The target is a Drude plasma energy of 8.7 eV for Mo (bcc), within 0.1 eV. To find the pressure that gives it, runs with r2SCAN in the unnamed plane-wave code were made. Calculations can only be run at 0, 5, 10 and 15 GPa.

A first run at 10 GPa results in 9.0 eV. Too high so far. A single run cannot show the direction, so the next run is at 15 GPa, which gives 9.2 eV. The last step went the wrong way, so the next run is at 5 GPa, on the other side. It gives 8.9 eV. A straight line through the last two runs reaches the target at about -1.7 GPa. The nearest available setting is 0 GPa, which gives 8.7 eV. That is close enough to 8.7 eV, so the search stops after four runs.

Listed in the following table are all runs, in the order they were made.

| pressure (GPa) | Drude plasma energy (eV) |
|---|---|
| 10 | 9.0 |
| 15 | 9.2 |
| 5 | 8.9 |
| 0 | 8.7 |